**Screening crystals of space group P4mm for a wanted maximum zone-centre phonon frequency without LO shift**

Among 13 crystals of space group P4mm, which one has a maximum zone-centre phonon frequency without LO shift of 296 cm⁻¹, within 30 cm⁻¹? We calculate the maximum zone-centre phonon frequency without LO shift one candidate at a time with PET-MAD-S 1.6 in UPET. Earlier calculations provide the mean nearest-neighbour distance for all of the candidates, collected in this table:

```
candidate    mean nearest-neighbour distance (Å)
CdSn2Pb2Te5                                 3.07
Cu2PtRh                                     2.56
Ba2VSbN4                                    2.16
HgSn2Pb2Te5                                 3.05
Ti2TaAl10W3                                 2.71
PtRhRu2                                     2.66
W3MoO12                                     1.81
ZnAlGe                                      2.63
Ti2TaWN2                                    2.17
La2Pd3IrPb4                                 2.84
Nb2Mo2Si7Ge                                 2.60
BaZn2AsP                                    2.62
ZnSn2Pb2Te5                                 3.01
```

Among earlier results for crystals of space group P4mm, those with a larger mean nearest-neighbour distance mostly have a lower maximum zone-centre phonon frequency without LO shift, so that is what guides the choice here.

The first candidate is Ba2VSbN4, with a maximum zone-centre phonon frequency without LO shift of 843 cm⁻¹. We're above the target, so we pick ZnSn2Pb2Te5, whose mean nearest-neighbour distance of 3.01 Å is larger. That gives 152 cm⁻¹. The linear estimate from the last two results is a mean nearest-neighbour distance of about 2.83 Å. Of those left, La2Pd3IrPb4 is nearest, with 2.84 Å, and it comes out at 177 cm⁻¹. Drawing a straight line through the last two points, the target should sit near a mean nearest-neighbour distance of 2.03 Å. The closest remaining candidate is Ti2TaWN2, at 2.17 Å, which gives 556 cm⁻¹. Following a straight line through the last two results lands at a mean nearest-neighbour distance near 2.63 Å. ZnAlGe, at 2.63 Å, is the nearest remaining match, and it gives 287 cm⁻¹. That matches the target of 296 cm⁻¹, so this is the crystal the search was after.